Which strain along [100] under uniaxial stress gives Ga4Sb2AsP (Pm) the right volume per atom

At which strain along [100] under uniaxial stress does Ga4Sb2AsP (Pm) reach a volume per atom of 25.981 Å³, within 0.030 Å³? We answer that by running PBE calculations in VASP. The runs are limited to -2.4, -1.2, 0, +1.2 and +2.4 %, with nothing in between.

We start at 0 % and get 25.919 Å³. We know that stretching a crystal usually gives it more volume. With the current value too low, the sensible next step is +2.4 %, and that gives 26.181 Å³. Somewhere between 0 % and +2.4 % is where we want to be. At +1.2 %, which lies in that range, we get 26.047 Å³. We end up between 0 % and +1.2 %, two adjacent settings whose results straddle 25.981 Å³. Neither is close enough. If we pick the nearer, that's 0 % at 25.919 Å³, and a straight line between the two results crosses the target at around +0.6 %.